This search seeks the pressure for which Al2PN (P3m1) has a lattice parameter c of 11.1233 Å, with a tolerance of 0.0200 Å. Each run is a PBE calculation performed in GPAW. Calculations are available only at the following settings: 0, 5, 10, 15 and 20 GPa.

A first calculation is made at 0 GPa and returns 11.5055 Å. The result up to this point is too high. Given that pressure usually shortens the lattice parameters, the setting 5 GPa is examined next. It gives 11.3836 Å.

The last two results, joined by a straight line, point to about 15.7 GPa. Calculation at the nearest available setting, 15 GPa, returns 11.1917 Å. A linear estimate from the last two runs places the target near 18.6 GPa. The closest setting available is 20 GPa, which yields 11.1131 Å. This agrees with the target of 11.1233 Å within the tolerance, and the search ends after four runs.

For reference, all runs discussed so far are collected below, in chronological order.

```
pressure (GPa)	c (Å)
0	11.5055
5	11.3836
15	11.1917
20	11.1131
```